### Finding a given formation energy within crystals of three elements

Which of 10 crystals of three elements has a formation energy of -0.20 eV/atom, within 0.04 eV/atom? The formation energy is calculated with PBEsol in the unnamed code, one candidate at a time. Earlier calculations give the mean nearest-neighbour distance of each candidate:

| candidate | structure | mean nearest-neighbour distance (Å) |
|---|---|---|
| LiAlSe2 | I-42d | 2.430 |
| VPtSi | half-Heusler | 2.460 |
| MgGeN2 | I-42d | 1.926 |
| MgGa6Co6 | P6/mmm | 2.464 |
| In3As2N | Cmc2_1 | 2.328 |
| GaCuS2 | Pmn2_1 | 2.376 |
| Be2PtRu | P4/mmm | 2.398 |
| Al4GaCu5 | P4/mmm | 2.577 |
| Mn2Sb2O7 | Fd-3m | 1.974 |
| CrFeSe2 | P-3m1 | 2.522 |

Among crystals of three elements, earlier results link a larger mean nearest-neighbour distance to a higher formation energy in most cases. The search uses this.

The first candidate is VPtSi, with a formation energy of -0.37 eV/atom. This is too low, so the next candidate has a larger mean nearest-neighbour distance: CrFeSe2, at 2.522 Å. It gives -0.22 eV/atom. With this result, the crystal sought is found after two runs.